# Identifying a crystal of suitable formation energy among crystals that contain molybdenum

Among 12 crystals that contain molybdenum, the aim is to find one whose formation energy equals -0.85 eV/atom to within 0.03 eV/atom. Candidates are calculated one after another with PBE+D3(BJ) in GPAW 26.7.0.

The mean nearest-neighbour distance of the candidates, as obtained in earlier calculations, is summarised in the following table.

| candidate | structure | mean nearest-neighbour distance (Å) |
|---|---|---|
| W3MoTe6S2 | Pm | 2.5833 |
| ReMo2SnS8 | P3m1 | 2.4436 |
| W3MoSe8 | P-6m2 | 2.5320 |
| VWMo2S8 | P3m1 | 2.3877 |
| WMo3Se4S4 | R3m | 2.4427 |
| Re2WMoTe8 | Pm | 2.6918 |
| Mo2TeS3 | P3m1 | 2.4574 |
| PtMoTe2S2 | P3m1 | 2.5243 |
| Mo4Te3Se5 | P3m1 | 2.5762 |
| MoSeS | R3m | 2.4434 |
| ZrMo2O8 | P-3m1 | 1.7827 |
| W3MoTe7S | Pm | 2.6774 |

Within crystals that contain molybdenum, earlier results link a larger mean nearest-neighbour distance to a higher formation energy in most cases. The candidates are chosen accordingly.

The first candidate is VWMo2S8, with a formation energy of -1.00 eV/atom. To raise the value, the next candidate is ReMo2SnS8, with a larger mean nearest-neighbour distance of 2.4436 Å. Its result is -0.60 eV/atom. A linear estimate from the last two results puts the target near a mean nearest-neighbour distance of 2.4087 Å. The nearest remaining candidate is WMo3Se4S4 (2.4427 Å), which yields -0.83 eV/atom. The crystal therefore meets the requirement, and no further candidate is examined.